# Finding the strain along [100] under uniaxial stress that gives CuF2 (Pbca) the wanted transverse strain

At which strain along [100] under uniaxial stress does the transverse strain of CuF2 (Pbca) reach 0.46 %, within 0.04 %? To answer this, we ran r2SCAN+rVV10 calculations in the unnamed plane-wave code. Runs exist for -1, -0.5, +0.5 and +1 % and for no other settings.

The first run, at +0.5 %, gives -0.21 %. So far the result is too low. We know that a crystal that is stretched in one direction usually shrinks across it, so the search moves to -0.5 %. That run gives 0.22 %. A linear estimate from the last two runs points to about -1.06 %. We use -1 %, the closest setting available, and get 0.44 %. This lands within the tolerance around the target of 0.46 %, so no further runs are needed.

All runs mentioned so far are collected below, in the order they were carried out.

```
strain (%)  transverse strain (%)
0.5                         -0.21
-0.5                         0.22
-1                           0.44
```